Formation energy across crystals that contain tin

Question: which of 11 crystals that contain tin has a formation energy of -0.10 eV/atom, within 0.02 eV/atom? We calculate the formation energy one candidate at a time, using PET-OMat-S in UPET 0.3.1.

Earlier calculations cover the mean nearest-neighbour distance of each candidate. The values are collected in this table.

```
candidate              mean nearest-neighbour distance (Å)
GeSn2Te2Se (P2_1/m)                                  2.884
SnPbSbN (P3m1)                                       2.451
MgSnAs2 (I-42d)                                      2.648
Ni3Cu3Sn2 (Pm)                                       2.577
SiGeSnN4 (Cm)                                        1.944
CaMgSn2 (P4/mmm)                                     3.295
NiSnTe2 (R-3m)                                       2.793
CdAuSn8 (C222)                                       2.939
CsSnIBrCl (P4/mmm)                                   3.152
GeSnC2 (R3m)                                         1.845
MgZnSn (half-Heusler)                                2.798
```

The choice is guided by earlier results for crystals that contain tin. They show that a larger mean nearest-neighbour distance mostly comes with a lower formation energy.

We start with GeSnC2. The result is 0.68 eV/atom. The result is above the target. The next candidate should have a larger mean nearest-neighbour distance. We take Ni3Cu3Sn2, whose mean nearest-neighbour distance is 2.577 Å, and get -0.10 eV/atom. The result is close enough to the target. So this crystal is the one we wanted.